## Finding the right biaxial strain in the (110) plane for a target density in ZnSe (zinc blende)

My question here is simple: what biaxial strain in the (110) plane brings the density of ZnSe (zinc blende) to 5.128 g/cm³, give or take 0.010 g/cm³? To find out, I ran Stillinger-Weber calculations in LAMMPS. The settings available to me were limited to 0, +1, +2 and +3 %.

My first run, at 0 %, gives 5.263 g/cm³.

So far the value was too high. It is well established that stretching a crystal usually lowers its density, so the next setting to try was +2 %, and it gave 5.153 g/cm³.

Still not there, although the trend is right. A step further, to +3 %, gives 5.101 g/cm³.

Neither +2 % nor +3 % comes close enough, even though these neighbouring settings bracket the target of 5.128 g/cm³. Of the two, +2 % gets nearer, with 5.153 g/cm³. Drawing a straight line between their results, I estimate the target would be reached at about +2.5 %.